This page records a search for the biaxial strain in the (001) plane at which the density of CoNi3Si2Ge2 (Pm) comes to 7.285 g/cm³, with a tolerance of 0.008 g/cm³. All runs use PBEsol in VASP. Only the settings 0, +0.75, +1.5 and +2.25 % are available for runs.

The first run, at 0 %, gives 7.338 g/cm³.

So far the result is too high, and we know that stretching a crystal usually lowers its density. That points to +0.75 % as the next setting. It gives 7.282 g/cm³. That is within the tolerance, and the search is complete.